### Finding the biaxial strain in the (110) plane that gives Al5As2P3 (I-4m2) a target mean nearest-neighbour distance

We look for the biaxial strain in the (110) plane at which Al5As2P3 (I-4m2) has a mean nearest-neighbour distance of 2.397 Å, within 0.001 Å, and run PBEsol calculations in VASP to find it. For this question, the data set offers runs at -2.25, -1.5, -0.75 and 0 % and nowhere else.

Starting at 0 %, the calculation gives 2.399 Å. The value so far is too high. Since stretching a crystal usually moves its atoms apart, the search moves to −1.5 %, which gives 2.388 Å. Since the results at −1.5 % and 0 % bracket the target, we run at −0.75 %, which lies in between, and obtain 2.393 Å. No setting meets the target. The results at −0.75 % and 0 %, two neighbouring settings, bracket 2.397 Å, but neither lies within the tolerance. The closest is 0 %, with 2.399 Å, and a straight line between the two results reaches the target at about −0.25 %.

Here, in chronological order, are all the runs covered above.

| strain (%) | mean nearest-neighbour distance (Å) |
|---|---|
| 0 | 2.399 |
| −1.5 | 2.388 |
| −0.75 | 2.393 |